Search among crystals that contain magnesium for a target band gap

Which of 8 crystals that contain magnesium reaches a band gap of 1.84 eV? A deviation of up to 0.10 eV is accepted. The candidates are calculated one after the other, using MS2 in VASP 6.6.1. The crystal structures had been relaxed with r2SCAN before these calculations.

Known mean atomic masses of the candidates:

```json
[
  {"candidate": "MgTe", "structure": "P6_422", "mean atomic mass (u)": 76},
  {"candidate": "Mg2PbSe2S", "structure": "Cmc2_1", "mean atomic mass (u)": 74},
  {"candidate": "MgSO4", "structure": "Cmcm", "mean atomic mass (u)": 20},
  {"candidate": "MgZnTe2", "structure": "R3m", "mean atomic mass (u)": 86},
  {"candidate": "MgGaAu", "structure": "P-62m", "mean atomic mass (u)": 97},
  {"candidate": "MgHgGe2As4", "structure": "I-4", "mean atomic mass (u)": 84},
  {"candidate": "Mg2GeSnSe6", "structure": "R3", "mean atomic mass (u)": 71},
  {"candidate": "Mg2SeS", "structure": "P3m1", "mean atomic mass (u)": 40}
]
```

Earlier results for crystals that contain magnesium show a trend. Those with a higher mean atomic mass mostly have a smaller band gap. This guides the choice of candidates. First, MgHgGe2As4 is tried. Its band gap is 0.29 eV. The value lies below the target. So the next candidate should have a lower mean atomic mass. Mg2GeSnSe6 is chosen, at 71 u. Its result is 0.32 eV. The result falls short. The search moves to a lower mean atomic mass. The candidate is Mg2SeS, at 40 u. The result is 3.37 eV. Outcome: no crystal found. Range expected for the mean atomic mass: 40 u to 71 u. This range follows from the results so far and the search rule. No untried candidate lies within it. Closest result: 0.32 eV, obtained for Mg2GeSnSe6. Runs made in total: three runs.